At which biaxial strain in the (0001) plane does the density of states near the Fermi level of HfFe2 (P6_3/mmc) come to 0.881 states/eV per atom, within a tolerance of 0.005 states/eV per atom? This is established through calculations with AM05 using SIESTA 5.4.2. The atomic positions and cell shapes were taken from earlier relaxations carried out with PBEsol. Results can be obtained at -2, -1, 0, +1 and +2 %, and at no other settings.

An initial calculation at -2 % yields 0.983 states/eV per atom. At the limit of the range the value obtained was higher than required. The search therefore moves inward to -1 %, for which the calculation gives 0.947 states/eV per atom. A straight line fitted to the last two values meets the target at approximately +0.8 %. The run at +1 %, the setting closest to this estimate, returns 0.897 states/eV per atom. Drawing a straight line through the two most recent runs gives an estimate of about +1.6 %. Of the available settings, +2 % lies nearest, and the run there gives 0.880 states/eV per atom. This agrees with the target within the tolerance, so no further calculation is required.